We looked for the share of As replaced by P at which GaAs (zinc blende) has a volume per atom of 22.51 Å³, to within 0.10 Å³, using PBE in VASP 6.6.1. Calculations could be set up at 0, 25, 50, 75 and 100 % and at no other settings.

Starting at 100 %, we obtained 20.84 Å³. After the first run at the end of the range gave too low a value, the only settings left were on one side of it. We ran 50 % next. The result was 22.23 Å³. The direction was right, but the step fell short. We went further, to 25 %, and got 22.97 Å³. We found no setting that hit 22.51 Å³ within the tolerance. The neighbouring settings 25 % and 50 % fell on either side of it, and the closer result came from 50 %, at 22.23 Å³. A straight line through both results crossed the target near 41 %.